We look for the biaxial strain in the (010) plane that brings the mean nearest-neighbour distance of Ga3As2P (Cc) to 2.401 Å. A deviation of 0.001 Å is allowed. The method is r2SCAN, in VASP. The choice of setting is limited to 0, +0.75, +1.5 and +2.25 %.

We begin at 0 % and get 2.393 Å. So far the value is too low. Since stretching a crystal usually moves its atoms apart, we move to +1.5 %. The result is 2.407 Å.

A linear estimate from the last two runs gives about +0.86 %. The closest setting we can use is +0.75 %. The result is 2.401 Å. This meets the target 2.401 Å. No further runs are needed.